Using LAMMPS 22 Jul 2025 with MEAM, we determined which biaxial strain in the (001) plane brings the volume per atom of MnFe4Co3 (Cmm2) to 11.314 Å³, allowing a deviation of 0.020 Å³. Runs are available at -1.5, -0.75, 0, +0.75 and +1.5 % and at no other settings.

We began at 0 %, which yields 11.522 Å³.

Given that stretching a crystal usually gives it more volume, and that the value found so far is too high, the search continues at -1.5 %. The result there is 11.306 Å³. With the target of 11.314 Å³ now matched within the tolerance, the search ends after two runs.